The question is which biaxial strain in the (001) plane brings the density of CoNi2Si6 (Immm) to 5.21 g/cm³, within 0.01 g/cm³. Each run uses LDA in VASP 6.6.1. Only the settings -2.4, -1.6, -0.8 and 0 % are available for runs.

The first run, at 0 %, gives 5.08 g/cm³. So far the result is too low, and stretching a crystal usually lowers its density. The search therefore moves to −1.6 %: 5.19 g/cm³. Going further in the same direction, to −2.4 %, gives 5.24 g/cm³. Neither −2.4 % nor −1.6 % gives a result within tolerance of the target, 5.21 g/cm³, although the target lies between their results. The nearer one is −1.6 % (5.19 g/cm³). By a straight line between the two, the target would be reached at about −1.92 %.